Screening crystals that contain zinc for a wanted band gap

We have 10 crystals that contain zinc and want the one whose band gap is 3.92 eV, within 0.10 eV. Each candidate gets its own LDA calculation in SIESTA, one after another. The earlier calculations give us the mean nearest-neighbour distance of every candidate, as the table shows:

| candidate | structure | mean nearest-neighbour distance (Å) |
|---|---|---|
| NaScZn4N4 | P2/m | 2.05 |
| ZnCd3O4 | Pm-3m | 2.28 |
| ZnSn3O4 | Fmm2 | 2.07 |
| Mg2ZnO3 | I4/mmm | 2.09 |
| TiZn | CsCl type | 2.64 |
| MgZnS2 | R-3m | 2.23 |
| ZnCdSeS | P3m1 | 2.43 |
| HfZn2 | cubic Laves | 2.65 |
| ZnF2 | rutile | 1.98 |
| ZnNi | P4/mmm | 2.44 |

For crystals that contain zinc, earlier results show that the mean nearest-neighbour distance and the band gap mostly move in opposite directions, with a larger mean nearest-neighbour distance going along with a smaller band gap, and that guides the search.

The first candidate is TiZn, with a band gap of 0.00 eV. We're below the target, so we pick ZnF2, whose mean nearest-neighbour distance of 1.98 Å is smaller. That gives 3.88 eV. That settles it: this crystal is the one we were looking for.